For CoNi2PdGe4 (Pm), we search for the biaxial strain in the (001) plane at which the volume per atom equals 14.136 Å³ within 0.020 Å³. All runs use PET-OMat-S in UPET. The set of possible settings consists of -3.6, -2.4, -1.2 and 0 % and nothing in between.

We begin with 0 %. The result is 14.261 Å³. We know that stretching a crystal usually gives it more volume. With the current value too high, this points to -2.4 %, which yields 14.005 Å³. The last two runs, joined by a straight line, reach the target near -1.2 %. The run at -1.2 %, the nearest setting, returns 14.134 Å³. That is close enough to the target 14.136 Å³, and the search ends. It takes three runs in total.